### Cu3Au (Cu3Au type): pressure required for a given volume per atom

Objective: a volume per atom of 12.1 Å³ ± 0.1 Å³ for Cu3Au (Cu3Au type), reached by adjusting the pressure. Method: r2SCAN, run in VASP. Only 0, 4, 8, 12 and 16 GPa are available as settings for the runs.

The initial calculation is made at 8 GPa and returns 12.5 Å³. The result so far is too high, and pressure lowers the volume per atom. On that basis the search continues with 16 GPa, which returns 12.1 Å³. The search ends here, since the result is close enough to the target. Total: two runs.